Screening crystals that contain tantalum by formation energy

We searched 10 crystals that contain tantalum for a formation energy of -3.50 eV/atom within 0.07 eV/atom, running r2SCAN in GPAW 26.7.0 on one candidate at a time. The table below lists the mean nearest-neighbour distance of each candidate from earlier calculations.

| candidate | structure | mean nearest-neighbour distance (Å) |
|---|---|---|
| BaTaPO2 | P4/mmm | 2.340 |
| TiTaC | R3m | 2.131 |
| ScTaO4 | I-4m2 | 1.990 |
| Ta3WC4 | Pmmm | 2.212 |
| TaSn2BiO6 | Fm-3m | 2.210 |
| HfTa5N6 | P-62m | 2.102 |
| TaNbMoP3 | Amm2 | 2.494 |
| Ti2TaNbRu4 | P4/mmm | 2.697 |
| TaNb2CN2 | P-3m1 | 2.184 |
| TiTaSi2 | Pmm2 | 2.659 |

In earlier results for crystals that contain tantalum, the formation energy was mostly higher when the mean nearest-neighbour distance was larger. The candidates were chosen with this in mind.

The first candidate was HfTa5N6, with a formation energy of -1.40 eV/atom. Since the result was too high, we chose ScTaO4, with a smaller mean nearest-neighbour distance of 1.990 Å. It gave -3.45 eV/atom. It met the target of -3.50 eV/atom, so no further crystals were examined.